Target mean nearest-neighbour distance of Cd4SeS3 (P3m1): determination of the biaxial strain in the (0001) plane

Target: a mean nearest-neighbour distance of 2.572 Å for Cd4SeS3 (P3m1), within 0.001 Å, set by biaxial strain in the (0001) plane. Runs use PBE in VASP. Runs can be performed at -1.5, -1, -0.5 and 0 % and at no other setting.

A first run at -1 % yields 2.577 Å.

The current value is too high. It is known that stretching a crystal usually moves its atoms apart, so the search moves to -1.5 % and obtains 2.572 Å.

The result is within the tolerance, so the search stops here, after two runs.